At which share of Mn replaced by V does Mn2AlB2 (Cmmm) have a volume per atom of 9.587 Å³, within 0.060 Å³? The calculations below, done with MACE-MPA-0 in MACE, answer this. The available settings for runs are 0, 25, 50, 75 and 100 %, and no others.

At 100 %, the first run gives 10.210 Å³. With the first run at the limit of the range giving a value that was too high, every remaining setting lies on one side of it. Next in line was 75 %, which gave 9.951 Å³.

The linear estimate from the last two runs is about 40 %. The closest setting available is 50 %, giving 9.607 Å³. This meets the target of 9.587 Å³ within the tolerance, and the search stops after three runs.